Calculations with rev-vdW-DF2 in CP2K show at which biaxial strain in the (001) plane the mean nearest-neighbour distance of NiAs2 (Pnnm) comes to 2.4116 Å, within 0.0020 Å. Only the settings 0, +0.8, +1.6 and +2.4 % are available for runs.

We start at 0 %. The result is 2.3699 Å.

The value so far is too low. It is known that stretching a crystal usually moves its atoms apart. The next run therefore used +0.8 % and gave 2.3840 Å.

By a linear estimate from the last two runs, the target lies near +2.37 %. The closest setting is +2.4 %. Its result is 2.4118 Å.

This is close enough to the target of 2.4116 Å. The search stops here.